The share of Sn replaced by Si at which Ge11Sn5 (Pm) reaches a chosen formation energy

The task was to determine the share of Sn replaced by Si that brings the formation energy of Ge11Sn5 (Pm) to 0.0779 eV/atom within 0.0030 eV/atom. I used LDA in CP2K 2026.2 for this. Please keep in mind that the runs are restricted to 0, 40, 60, 80 and 100 %.

The calculation at 100 %, the first of the series, gave 0.0186 eV/atom. 80 % was tried next, because the first run, made at the end of the range of settings, gave a value that was too low and left candidates on one side only. It gave 0.0416 eV/atom. Drawing a straight line through the last two results, one arrives at about 48 %. The closest setting available is 40 %, and it gave 0.0673 eV/atom. That moved in the right direction but fell short, so the next run was further on, at 0 %, giving 0.0775 eV/atom. The target is therefore reached at 0 %, where the value is 0.0775 eV/atom. This required four runs.